The question here is which of 12 crystals that contain barium has a shear modulus of 17 GPa, within 3 GPa. We calculate the shear modulus one candidate at a time, with MACE-MPA-0 in MACE.

Here is the formation energy for each candidate, as found in earlier calculations.

| candidate | formation energy (eV/atom) |
|---|---|
| Ba2AlOsS6 (Fm-3m) | -0.95 |
| Ba4HfTi2SnO12 (I4/mmm) | -3.07 |
| BaPdSiGe2 (I4mm) | -0.53 |
| BaSrAl8 (C2/m) | -0.23 |
| BaSrHfTiO6 (F-43m) | -3.38 |
| BaCaRu2O6 (P4/mmm) | -1.84 |
| Ba3Bi2O6 (I4/mmm) | -2.14 |
| BaCaZn2Ge2 (P-6m2) | -0.50 |
| Ba3EuO4 (Pm-3m) | -2.61 |
| Ba2SrCa3Hg4 (Pm) | -0.43 |
| Ba3PbS4 (Pm-3m) | -1.68 |
| BaSc2Si2O8 (P-3c1) | -3.29 |

In earlier results for crystals that contain barium, the shear modulus was mostly lower where the formation energy was higher. We use that to pick the next candidate. To begin, we calculate Ba3EuO4 and obtain 39 GPa. The result is above the target. Next is Ba3PbS4, whose formation energy is higher at -1.68 eV/atom, and it comes out at 25 GPa. From the last two results, a linear estimate gives a formation energy of about -1.15 eV/atom. Ba2AlOsS6, at -0.95 eV/atom, is the closest remaining candidate, and the calculation gives 18 GPa. That matches 17 GPa within the tolerance, so this crystal is the one, found after three runs.